This search identifies, among 14 crystals that contain germanium, a crystal whose volume per atom equals 27.642 Å³ within 0.800 Å³, calculating one candidate at a time (RPBE, SIESTA). For guidance, the mean atomic mass of each candidate is listed:

```
candidate           mean atomic mass (u)
Ge2SnPb (P-4m2)                    117.8
GeO2 (P3_221)                       34.9
Zr3CoPd2Ge3 (Amm2)                  84.8
SiGe2Sn (Cm)                        73.0
Si2Ge4SnPb (Cm)                     84.1
Ti3CoPd2Ge3 (Amm2)                  70.4
Sc2GeTe4 (I-4m2)                    96.1
YGeSbS4 (I-4m2)                     58.8
MgGeN2 (P3m1)                       31.2
Zr2GeO6 (C2)                        39.0
ScGeSbS4 (I-4m2)                    52.5
Si2GeSnO8 (Pmmm)                    31.3
SiGe (C2/c)                         50.4
Si3GeO8 (Cmmm)                      23.7
```

The choice is guided by earlier results for crystals that contain germanium: those with a higher mean atomic mass mostly have a larger volume per atom.

1. We start with Zr2GeO6, whose volume per atom comes out as 21.273 Å³.
2. The result falls short of the target. Next is YGeSbS4, with a higher mean atomic mass of 58.8 u, which yields 24.654 Å³.
3. Linear estimation suggests a mean atomic mass of about 76.3 u. Among those left, SiGe2Sn (73.0 u) is closest, with a result of 26.905 Å³.

The search stops here: this is the crystal sought.